### A search over biaxial strain in the (0001) plane for the wanted Poisson's ratio of ZnO (wurtzite)

Here is the question. At which biaxial strain in the (0001) plane does the Poisson's ratio of ZnO (wurtzite) reach 0.3873, within 0.0007? We answer it with PBEsol calculations in Quantum ESPRESSO 7.5. There are runs at -2.25, -1.5, -0.75 and 0 %. Those are the only settings we can use.

Start with 0 %. The value comes out at 0.3769. At the extreme setting used first, the computed value is too low. The remaining settings lie on a single side, and -1.5 % is taken next. It gives 0.3870. This meets the target 0.3873 within the tolerance. No more runs are needed.